Target: a minimum direct gap of 3.4 eV, within 0.2 eV. Candidates: 10 crystals that contain lithium. Method: SCAN in VASP, one calculation per candidate. Before these calculations, the crystal structures were relaxed with PBEsol. The table below gives the known mean atomic mass of each candidate.

| candidate | structure | mean atomic mass (u) |
|---|---|---|
| LiNbO3 | C2/m | 29.57 |
| NaLiS2 | P6_3/mmc | 23.51 |
| RbNaLi2O2 | Pmn2_1 | 25.72 |
| Li8HfO6 | R-3 | 22.00 |
| Li8ZrO6 | R-3 | 16.18 |
| Li2TaNbO6 | R-3 | 38.37 |
| LiZnAgS2 | I-4m2 | 48.86 |
| Li4TeO5 | P-1 | 23.54 |
| Li8TiO6 | P6_3cm | 13.29 |
| KLiAgI3 | Pmm2 | 89.10 |

Among crystals that contain lithium, a higher mean atomic mass has mostly gone with a smaller minimum direct gap in earlier results. That is used here to pick candidates.

1. The first candidate is Li8ZrO6, with a minimum direct gap of 5.8 eV.
2. The result is above the target. Moving to a higher mean atomic mass, we try LiZnAgS2 (48.86 u), which gives 1.4 eV.
3. A straight line through the last two results puts the target at a mean atomic mass of about 34.01 u. Of the crystals left, Li2TaNbO6 comes nearest, at 38.37 u, and gives 3.4 eV.

That matches 3.4 eV closely enough, so this crystal is the one.